**Selection among films with (010) faces by ionisation energy**

To identify which of 10 films with (010) faces has an ionisation energy of 5.203 eV within 0.200 eV, we compute the ionisation energy of individual candidates sequentially with r2SCAN in the unnamed code. The following table gives the band gap of the candidates, taken from previous calculations.

| candidate | crystal structure | film | band gap (eV) |
|---|---|---|---|
| SrN6(010) | Fddd | 11.5 Å | 3.918 |
| Sc2GeTe3Se(010) | Imm2 | 5.8 Å | 0.659 |
| SrAgBiSe3(010) | P2_1/m | 10.4 Å | 1.711 |
| YSc2N3(010) | C2/m | 14.8 Å | 0.472 |
| Cd2HgSeS2(010) | Cm | 6.2 Å | 1.694 |
| TiGeO4(010) | Cmmm | 16.1 Å | 1.506 |
| LaTaO4(010) | P2/c | 11.3 Å | 4.417 |
| GaIn4Sb3As2(010) | Cm | 8.9 Å | 1.132 |
| SrS3(010) | Aea2 | 16.1 Å | 1.494 |
| Ba2ZnAsN(010) | P2_1/m | 8.3 Å | 1.048 |

As earlier results for films with (010) faces show, candidates whose band gap is larger usually have an ionisation energy that is higher as well. The search is steered by this trend.

The first candidate is SrAgBiSe3(010), with a calculated ionisation energy of 5.592 eV. The value lies above the target. The next candidate, SrS3(010), has a smaller band gap of 1.494 eV and gives 5.130 eV. This identifies the crystal sought, and no further candidates need to be examined.